At which strain along [001] under uniaxial stress does the mean nearest-neighbour distance of ZrAl (P4/mmm) reach 2.983 Å, within 0.002 Å? We answer this with revTPSS calculations in VASP 6.6.1. Runs are only possible at the following settings: -1.6, -0.8, 0, +0.8 and +1.6 %.

The first run, at 0 %, gives 2.975 Å. So far the value is too low. Since stretching a crystal usually moves its atoms apart, the next run moves to the side that this points to, with +1.6 %, and gives 2.990 Å. A linear estimate from the last two results puts the target near +0.85 %. We therefore run at +0.8 %, the closest available setting, and obtain 2.983 Å. This is close enough to the target of 2.983 Å, within the tolerance, and the search ends after three runs.

The table below lists all of these runs in the order in which they were made.

| strain (%) | mean nearest-neighbour distance (Å) |
|---|---|
| 0 | 2.975 |
| 1.6 | 2.990 |
| 0.8 | 2.983 |